### Searching crystals of space group I4_1/amd that contain oxygen for a given density

Among 11 crystals of space group I4_1/amd that contain oxygen, we seek a density of 3.82 g/cm³, allowing a deviation of 0.10 g/cm³. Calculations with HSE06 in the unnamed plane-wave code proceed one candidate at a time. For every candidate the mean atomic mass is already known. The table gives it.

```
candidate	mean atomic mass (u)
LuVO4	48
SnO2	50
ScVO4	27
BiVO4	54
NbO2	42
SrCu2O2	49
Cu2PbO2	73
HfSiO4	45
ZrSiO4	31
TiO2	27
BaCu2O2	59
```

Among crystals of space group I4_1/amd that contain oxygen, a higher mean atomic mass mostly goes with a higher density, as earlier results show. The search uses this relation to choose its candidates.

1. For SnO2, our first candidate, the calculation yields 6.17 g/cm³.
2. Too high a value calls for a lower mean atomic mass. With 27 u, ScVO4 fits, and its calculation yields 3.79 g/cm³.

The result meets the target of 3.82 g/cm³, so this crystal is the one sought.